The task was to identify which of 10 films with (110) faces that contain palladium has a net spin moment per atom of 0.552 μB within 0.020 μB. The net spin moment per atom was computed successively for individual candidates with PBE in FLEUR. Prior to these calculations, the geometries were relaxed with PBEsol.

For each candidate, the density of states near the Fermi level is already available from earlier calculations and is given in the table below.

```
candidate      crystal structure                    film  DOS within 0.2 eV of the Fermi level (states/eV per atom)
Co4CuPd(110)                   –  7 Å, Cu at the surface                                                       0.91
Co4AgPd(110)                   –  7 Å, Ag at the surface                                                       0.88
NiPd(110)                 P4/mmm                  11.3 Å                                                       1.55
FePdRh2(110)                   –  8 Å, Fe at the surface                                                       1.34
FePd(110)                 P4/mmm                   9.4 Å                                                       0.87
Fe2PdPt(110)                Pmmm                   8.7 Å                                                       0.90
Co2Pd(110)                     –  7 Å, Pd at the surface                                                       1.06
Mn2NiPd(110)                   –  8 Å, Mn at the surface                                                       0.55
MnCoNiPd(110)               Pmm2                   8.5 Å                                                       0.93
Co3Pd(110)                  Pmmm                   8.3 Å                                                       0.98
```

Earlier results establish a tendency within films with (110) faces that contain palladium: those with a higher density of states near the Fermi level mostly have a smaller net spin moment per atom. The candidates were chosen with this in mind. The calculation for FePdRh2(110), taken first, gives 1.115 μB. With the value above the target, the search moved to NiPd(110), a crystal with a higher density of states near the Fermi level (1.55 states/eV per atom), which gives 0.554 μB. This agrees with the target of 0.552 μB within the tolerance, so this crystal is the one sought, identified after two runs.